The search covers 14 crystals that contain aluminium. Sought: an effective hole mass of 1.1 mₑ within 0.1 mₑ, calculated with vdW-DF-cx in SIESTA, one candidate per run. Geometries come from an earlier relaxation with PBEsol. Band gap of each candidate, from earlier calculations:

```
candidate,band gap (eV)
AlIn4As3P2 (I-4m2),0.5
InAlN2 (P3m1),1.1
Al2S3 (Cc),2.8
Al2AsP (Pmn2_1),1.6
Y4AlGaIn4N10 (P2/m),1.4
Al2AsP (R3m),1.4
Al2Se3 (Cc),2.0
Sc2Al2InN5 (R3m),1.2
GaAlSb2 (I-42d),0.8
AlIn4P5 (R3m),1.1
Al3GaS6 (R-3),1.3
Sc4AlInN6 (Cm),0.8
Al2SiSnO6 (R3),2.1
HfAl2SnO6 (R3),2.8
```

Among crystals that contain aluminium, those with a larger band gap have mostly had a larger effective hole mass in earlier results. The choice follows this trend. Run 1: Al2S3. Result 1.4 mₑ. A smaller band gap should lower the result. Candidate Al2SiSnO6 (2.1 eV) gives 1.8 mₑ. Al2SiSnO6 does not follow the rule of thumb: its result is further from the target. Other factors besides the band gap play a part. A smaller band gap should lower the result. Candidate Sc2Al2InN5 (1.2 eV) gives 0.8 mₑ. Being below the target, this result points to a crystal with a larger band gap. Al2AsP (Pmn2_1), whose band gap is 1.6 eV, gives 0.4 mₑ. Contrary to the expected trend, Al2AsP (Pmn2_1) ends up further from the target. The band gap does not account for everything. Since the value is below the target, Al2Se3 follows, with its larger band gap of 2.0 eV. It gives 1.1 mₑ. This crystal meets the target within tolerance, found after five runs. End of search.